# Finding a match for a specified effective hole mass among crystals of space group Pmn2_1

To find a crystal among 12 crystals of space group Pmn2_1 whose effective hole mass equals 0.356 mₑ within 0.060 mₑ, we calculated the effective hole mass candidate by candidate using r2SCAN in the unnamed code.

Earlier calculations provide the band gap for each candidate, and these values are collected in the following table.

| candidate | band gap (eV) |
|---|---|
| Al2SbAs | 1.16 |
| B2PN | 0.56 |
| Ag3PS4 | 1.51 |
| Li3PS4 | 3.17 |
| Al2AsP | 1.74 |
| Ca2Cl3F | 5.32 |
| ZnAg2SiS4 | 1.85 |
| BaCaH4 | 2.90 |
| FeTeS | 0.74 |
| ZrGeO4 | 2.66 |
| GdYSc2O6 | 4.60 |
| GaInAs2 | 0.34 |

Earlier results for crystals of space group Pmn2_1 link a larger band gap to a larger effective hole mass in most cases, and this tendency served as a guide in choosing among them.

The initial calculation, for BaCaH4, gives 1.352 mₑ.

The value exceeds the target, and we therefore selected FeTeS, whose band gap of 0.74 eV is smaller. Its calculation gives 0.762 mₑ.

This is above the target, so we turned to a crystal with a smaller band gap, namely GaInAs2 (0.34 eV), which gives 0.064 mₑ.

A straight line through the last two results puts the target at a band gap of about 0.51 eV. Of the candidates left, B2PN comes nearest, with 0.56 eV. It gives 0.349 mₑ.

This crystal is therefore the one sought, and the search ended after four runs.